Finding the biaxial strain in the (0001) plane that gives LaAl2BiO6 (R32) a chosen mean nearest-neighbour distance

At which biaxial strain in the (0001) plane does the mean nearest-neighbour distance of LaAl2BiO6 (R32) come to 2.055 Å, within 0.002 Å? Calculations with MACE-MPA-0 in MACE 0.3.16 answer this. Runs are available only at the following settings: 0, +1, +2 and +3 %.

The first run, at +1 %, gives 2.044 Å. At this point the value is too low. We know that stretching a crystal usually moves its atoms apart. Following that, the next choice is +3 %, and the result is 2.068 Å.

Drawing a straight line through the last two results puts the target near +1.9 %. The closest setting on offer is +2 %, and it gives 2.056 Å. That is within the tolerance, so the search ends here.